The aim was to find which of 10 crystals of space group P4/mmm has a shear modulus of 47 GPa, within 2 GPa. Candidates were calculated one after another using PBE in the unnamed code. The following table reports, for each candidate, the formation energy obtained in earlier calculations.

```
candidate	formation energy (eV/atom)
ZrTiPb2O6	-2.3346
MgIn3	-0.0384
BaHfTi2O6	-2.6858
Ba2ZrNbO6	-3.0456
Ti2MnCo	-0.4050
FeHgPt2	-0.1041
AlCo2W	-0.2944
BaSnSeO2	-1.4400
KLaHf2O6	-3.2219
InFe2Co	0.1740
```

Earlier results for crystals of space group P4/mmm show that those with a higher formation energy mostly have a lower shear modulus. This trend guides the choice of candidates.

We started with Ba2ZrNbO6, which gave 89 GPa. To lower the result, the next candidate needed a higher formation energy. BaSnSeO2, with −1.4400 eV/atom, gave 46 GPa. It is therefore the crystal that was looked for. The search required two runs.